We want to know the biaxial strain in the (0001) plane at which WMoSe2S2 (P3m1) has a minimum direct gap of 1.34 eV, to within 0.01 eV. The runs below were done with PBE+D3(BJ) in VASP. Calculations are available only at the following settings: -1, -0.5, 0, +0.5 and +1 %.

We start at −0.5 %, which gives 1.51 eV. This value is too high. With only one run we cannot tell in which direction to move, so we try −1 % next and get 1.56 eV. Drawing a straight line through the last two results, we expect the target at about +1.20 %. The run at +1 %, the nearest setting we can use, gives 1.34 eV. This meets the target within the tolerance. In total the search took three runs.